Tuning the lattice parameter c of GaIn3Sb4 (Amm2) through the share of Sb replaced by P

We determine, through calculations with PBEsol in VASP, the share of Sb replaced by P at which the lattice parameter c of GaIn3Sb4 (Amm2) equals 12.238 Å within 0.060 Å. Only the settings 0, 25, 50, 75 and 100 % were available for the calculations, and any answer must be drawn from them.

At 100 %, the initial run gives 11.541 Å. With the first run at a limit of the range and its value too low, the search could move in one direction only. It turned next to 75 %, and the result was 11.871 Å. The straight line through the two latest points crosses the target at about 47 %, and the nearest available setting, 50 %, yields 12.232 Å. The result falls within the tolerance, which ends the search after three runs.

Each run described in this section appears in the table below, arranged in the order in which it was made.

```
share replaced (%),c (Å)
100,11.541
75,11.871
50,12.232
```